For In2TeC (R3m), the aim is to locate the share of Te replaced by S at which the lattice parameter b equals 3.79 Å within 0.01 Å. The runs below were done with MACE-MPA-0 in MACE. For this question the available runs cover 0, 33.3, 66.7 and 100 % only.

Starting at 0 %, the calculation gives 3.98 Å. Too high at the extreme setting, so the next run moves inward. At 33.3 % the result is 3.92 Å.

Since the target has not yet been reached, the search continues in the same direction to 66.7 %, where the result is 3.85 Å. Taking a straight line through the previous two runs, the target falls at about 95 %, and the closest setting that can be used, 100 %, produces 3.79 Å. The search ends here, since 3.79 Å at 100 % is within the tolerance. It took four runs.